Calculations with PBE in FLEUR MaX-R8.1 are used to identify which of 11 crystals that contain arsenic reaches a Fermi velocity of 3.6 ×10⁵ m/s, within 0.2 ×10⁵ m/s, by taking the candidates one at a time. The structures used here were not relaxed with the same method but had been relaxed beforehand with LDA.

Each candidate's mean atomic mass, known beforehand, appears in the table that follows.

| candidate | mean atomic mass (u) |
|---|---|
| GaNiAs (half-Heusler) | 67.78 |
| DyAs (rock salt) | 118.71 |
| MoAs (I4_1md) | 85.44 |
| NiSiAs (half-Heusler) | 53.90 |
| Hf2AsC (R-3m) | 110.98 |
| WAs (I4_1md) | 129.38 |
| NiGeAs (half-Heusler) | 68.75 |
| GaInAsN (P3m1) | 68.37 |
| TbAs (rock salt) | 116.93 |
| Ru2AsS (Pmm2) | 77.28 |
| ErAs (rock salt) | 121.09 |

In earlier results for crystals that contain arsenic, a higher mean atomic mass has mostly been accompanied by a lower Fermi velocity. We use this trend to decide which of the candidates to examine.

Our first calculation is for GaNiAs, and it returns a Fermi velocity of 7.0 ×10⁵ m/s.

Being above the target, the result points toward a higher mean atomic mass, so we calculate TbAs (116.93 u) and find 0.4 ×10⁵ m/s.

A linear estimate from the last two results places the target at a mean atomic mass of roughly 93.10 u. Among those left, MoAs, with 85.44 u, is nearest, and its result is 3.5 ×10⁵ m/s.

Because this result meets the target of 3.6 ×10⁵ m/s within the tolerance, this crystal is the one the search was after.